# Choosing among crystals of space group Pmn2_1 by their band gaps

The task is to find, among 8 crystals of space group Pmn2_1, one whose band gap is 0.357 eV to within 0.050 eV. Each candidate is calculated separately with PBE+D3 in PySCF 2.15.1. All crystal structures had first been relaxed with PBE, and the calculations start from these.

We already know the mean atomic mass of each candidate. The values are these:

```
candidate   mean atomic mass (u)
GaAlAs2                       62
GaAlN2                        31
Cs2InAuI6                    134
Ga2SbP                        73
GaAlP2                        40
Cs2InAuCl6                    79
Cs2InAuBr6                   106
GaAlSb2                       85
```

In crystals of space group Pmn2_1, as earlier results show, the band gap is mostly smaller where the mean atomic mass is higher. This points to which candidate to take.

For the first candidate, Cs2InAuCl6, the calculation gives 0.928 eV. The value exceeds the target, which points to a crystal with a higher mean atomic mass. Cs2InAuBr6 has 106 u, and its calculation gives 0.608 eV. From a straight line through the two latest results, we expect the target near a mean atomic mass of 127 u. The nearest remaining candidate is Cs2InAuI6, with 134 u, which gives 0.337 eV. The search is therefore complete after three runs, and this crystal is the answer.